# Choice of biaxial strain in the (100) plane for a target band gap in Sc2Ge2O7 (C2/m)

The biaxial strain in the (100) plane at which the band gap of Sc2Ge2O7 (C2/m) equals 4.44 eV, to within 0.02 eV, is found by calculations in the unnamed code with PBEsol. The set of settings for which results can be obtained is limited to -1.5, -0.75, 0, +0.75 and +1.5 %.

A first calculation at 0 % returns 4.31 eV. This is too low. One run does not show which way to go, so a second run is made at -1.5 %. It gives 4.43 eV. This meets the target 4.44 eV within the tolerance. The search ends, having taken two runs.